The task is to identify which of 12 crystals that contain zinc has an elastic constant C12 of 51.6 GPa, within 4.0 GPa. The elastic constant C12 is calculated with PBEsol in VASP 6.6.1, one candidate at a time. The table below lists the mean nearest-neighbour distance of the candidates, taken from earlier calculations.

```
candidate     structure  mean nearest-neighbour distance (Å)
Zn2TeSe           I-42d                                 2.50
ZnAlGaSe4           I-4                                 2.42
Zn2Ni2SbAs         P4mm                                 2.54
ZnBeS2              R3m                                 2.15
KZnSb            P4/nmm                                 2.99
SrMg2ZnIn          I4mm                                 2.88
Mg2Zn2CdSe5       I-4m2                                 2.51
Zn2CdTe2Se        I-4m2                                 2.59
Zn3Ni        Cu3Au type                                 2.60
Mg2Zn2CdTe5       I-4m2                                 2.70
MgZn2CdSe4         P3m1                                 2.49
ZnCdGe2O6            R3                                 1.93
```

Among crystals that contain zinc, a larger mean nearest-neighbour distance has in earlier results mostly gone with a lower elastic constant C12, and the selection is guided accordingly. For MgZn2CdSe4, the first candidate, the elastic constant C12 comes out as 44.0 GPa. Since the result is too low, the search moves to a smaller mean nearest-neighbour distance. The candidate ZnAlGaSe4, whose mean nearest-neighbour distance is 2.42 Å, gives 29.4 GPa. With ZnAlGaSe4, the result moves in the opposite direction to that suggested by the rule of thumb. The mean nearest-neighbour distance is clearly not all that counts, and the search continues with the remaining candidates. As the result falls short of the target, the next candidate should have a smaller mean nearest-neighbour distance. ZnBeS2, at 2.15 Å, is chosen and yields 54.0 GPa. It is thus the crystal that was sought, and the search ends here.